Sought among 12 crystals that contain vanadium: a net spin moment per atom of 0.53 μB, within 0.02 μB. Candidates are calculated one at a time with SCAN in VASP. Before these calculations, all structures were relaxed with PBEsol.

Earlier calculations give the density of states near the Fermi level of each candidate:

```
candidate          DOS within 0.2 eV of the Fermi level (states/eV per atom)
VSn2SbO6 (Pmm2)                                                         0.16
Ta2VRu3Si3 (Amm2)                                                       0.53
V3Ga (Pm-3n)                                                            1.21
VCrBi2 (P-3m1)                                                          0.41
NbVO4 (I-4m2)                                                           0.18
VPb2SbO6 (Amm2)                                                         0.24
V2AuBiO6 (Pmm2)                                                         0.33
V3Al (Pm-3n)                                                            1.07
CsVO2 (P4/mmm)                                                          0.76
Hf2VRu3Si3 (Amm2)                                                       0.45
VAgTe2 (R-3m)                                                           0.69
Zr2VRu3Si3 (Amm2)                                                       0.46
```

Among crystals that contain vanadium, those with a higher density of states near the Fermi level have mostly had a larger net spin moment per atom in earlier results, which guides the search. First candidate: VPb2SbO6, 0.17 μB. Since the result falls short, the next pick has a higher density of states near the Fermi level: VAgTe2 at 0.69 states/eV per atom, yielding 0.53 μB. This crystal is the one looked for, and the search ends here.